This search covers 13 crystals that contain manganese. The goal is an elastic constant C12 of 91 GPa, within 1 GPa. Candidates are calculated one at a time with rigid-ion Morse in LAMMPS. We start from known values. The table shows the mean nearest-neighbour distance of each candidate, taken from earlier calculations.

| candidate | mean nearest-neighbour distance (Å) |
|---|---|
| ZrMnO3 (R3c) | 2.0964 |
| MnZnSn2O6 (R3) | 2.0279 |
| Mg4MnO5 (R-3m) | 2.1344 |
| ZrTiMn2O6 (R3) | 2.0042 |
| Mn2SiO4 (spinel) | 1.7952 |
| MnZn5O6 (P3m1) | 1.9701 |
| MnSnO3 (R32) | 2.0633 |
| MnZnO2 (P3m1) | 1.9895 |
| Mn3Co2O5 (R-3m) | 2.1706 |
| ZrMn2GeO6 (R3) | 1.9679 |
| TiMn2SnO6 (R3) | 2.0034 |
| ZrMn2SnO6 (R3) | 2.0729 |
| Ti2MnZnO6 (R3) | 1.9362 |

For crystals that contain manganese, earlier results link two properties. A larger mean nearest-neighbour distance mostly comes with a lower elastic constant C12. We pick candidates with this in mind.

1. First comes Ti2MnZnO6. The calculated elastic constant C12 is 122 GPa.
2. This is too high. So we pick a crystal with a larger mean nearest-neighbour distance: Mn3Co2O5, with 2.1706 Å. It gives 88 GPa.
3. A linear estimate from the last two results points to a mean nearest-neighbour distance near 2.1499 Å. The closest remaining candidate is Mg4MnO5 (R-3m) (2.1344 Å). The result is 98 GPa.

The search ends here without a match. Based on the results so far and the rule that guided the search, the wanted crystal should have a mean nearest-neighbour distance between 2.1344 Å and 2.1706 Å. None of the untried candidates has a mean nearest-neighbour distance in that range. The closest result was that of Mn3Co2O5, with 88 GPa. The search took three runs in total.